We now ask at which pressure the density of ZrHf2Se6 (P-31m) reaches 7.3 g/cm³, to within 0.1 g/cm³, and we answer this with calculations using PET-MAD-S 1.6+D3(BJ) in UPET 0.3.1. We should keep in mind that runs are possible only at 0, 1.5, 3 and 6 GPa.

At 0 GPa, the first calculation gives a value of 6.8 g/cm³.

So far the result is too low. Physics tells us that pressure raises the density, and following that hint we move to 3 GPa, where the value comes out at 7.3 g/cm³. This meets the target of 7.3 g/cm³ within the tolerance, which brings the search to an end.